## Adjustment of biaxial strain in the (0001) plane to meet a density specification for AlAgSeS (R3m)

Target: a density of 4.30 g/cm³ for AlAgSeS (R3m), within 0.01 g/cm³. The setting varied is biaxial strain in the (0001) plane, and the density is calculated with r2SCAN+D3(BJ) using the unnamed plane-wave code. Only the following settings can be checked: -3, -1.5, 0, +1.5 and +3 %.

First, at 0 %: 4.43 g/cm³. So far the value is too high, and stretching a crystal usually lowers its density. On that basis +1.5 % is next. Outcome: 4.37 g/cm³.

The next setting comes from a straight line through the last two runs, which hits the target at roughly +3.3 %. Nearest available is +3 %, with 4.30 g/cm³. That is within tolerance of the target, so the search stops here.